The following runs, performed with PBEsol in VASP, seek the biaxial strain in the (0001) plane that brings the maximum atomic spin moment of Mn3Fe2Pt (P-3m1) to 2.606 μB, with a tolerance of 0.006 μB. Calculations are available only at the following settings: -3.6, -2.4, -1.2 and 0 %.

Starting at 0 %, the value obtained is 2.686 μB. At the extreme setting used first, the value was too high. This leaves only the settings on one side to be tried. The run at -1.2 % gives 2.652 μB. Linear estimation from the two latest results suggests a setting of about -2.8 %. The nearest one available, -2.4 %, returns 2.621 μB. Although the last step brought the value closer to the target, it was insufficient, and a run at -3.6 %, further along, follows. It yields 2.592 μB. The target of 2.606 μB is not reached within the tolerance at any available setting. It falls between the values obtained at -3.6 % and -2.4 %, which are neighbours in the list of settings. The setting -3.6 % gives the nearest value, 2.592 μB, and linear interpolation suggests about -3.0 % for the target.

The runs described above are listed below in the order in which they were carried out.

| strain (%) | max. spin moment of an atom (μB) |
|---|---|
| 0 | 2.686 |
| -1.2 | 2.652 |
| -2.4 | 2.621 |
| -3.6 | 2.592 |